Searching films with (110) faces for a target surface energy

Which of 11 films with (110) faces has a surface energy of 1.1 J/m², within 0.1 J/m²? The surface energy is calculated with PET-MAD-S 1.6 in UPET 0.3.1, one candidate at a time.

For each candidate, the mean nearest-neighbour distance from earlier calculations is as follows:

```
candidate,crystal structure,film,mean nearest-neighbour distance (Å)
GeSnTe2(110),P4/mmm,9.2 Å,2.991
TiTaNbC3(110),I4mm,4.4 Å,2.148
NiO2(110),I4/m,13.3 Å,1.843
CaO(110),rock salt,13.7 Å,2.311
AgInTe2(110),I-42d,4.6 Å,2.724
TlBr(110),rock salt,18.6 Å,3.196
ScInN2(110),P4/mmm,9.1 Å,2.231
SrF2(110),fluorite,4.1 Å,2.370
Hf2TiN3(110),I4/mmm,6.7 Å,2.147
TiRu2Si(110),Heusler,18.9 Å,2.542
CdF2(110),fluorite,9.5 Å,2.290
```

For films with (110) faces, earlier results show mean nearest-neighbour distance and surface energy mostly moving in opposite directions. A larger mean nearest-neighbour distance therefore points to a lower surface energy. First calculated is SrF2(110): 0.6 J/m². This is too low, so the next candidate has a smaller mean nearest-neighbour distance: Hf2TiN3(110), at 2.147 Å. It gives 1.5 J/m². A straight line through the last two results puts the target at a mean nearest-neighbour distance of about 2.246 Å. Of the remaining candidates, ScInN2(110) comes nearest, at 2.231 Å, and gives 1.1 J/m². With this result, the crystal sought is found after three runs.